On finding a specified transverse speed of sound among crystals that contain lead

Calculations with vdW-DF-cx in SIESTA 5.4.2 are used to find, among 9 crystals that contain lead, one with a transverse speed of sound of 1.9 km/s within 0.1 km/s. Each calculation treats a single candidate. For each candidate, the table below gives the mean nearest-neighbour distance obtained in previous calculations.

```
candidate     structure  mean nearest-neighbour distance (Å)
Sn2PbSe2S          P3m1                                2.980
BaNb2PbO6         Fm-3m                                2.207
TiPbSO2          P4/mmm                                2.232
Mg2Pb      antifluorite                                2.984
PbTe          rock salt                                3.252
GePbSeS             R3m                                2.832
Ba3PbO            Pm-3m                                2.945
PbSe          rock salt                                3.087
PbS           rock salt                                2.981
```

The selection relies on a trend found earlier for crystals that contain lead: a larger mean nearest-neighbour distance mostly accompanies a lower transverse speed of sound.

1. The search begins with PbS. Its transverse speed of sound is 2.1 km/s.
2. The result exceeds the target. The next candidate is therefore PbSe, whose mean nearest-neighbour distance is larger at 3.087 Å. Its result is 1.9 km/s.

Since this crystal matches the target of 1.9 km/s, the search concludes with it.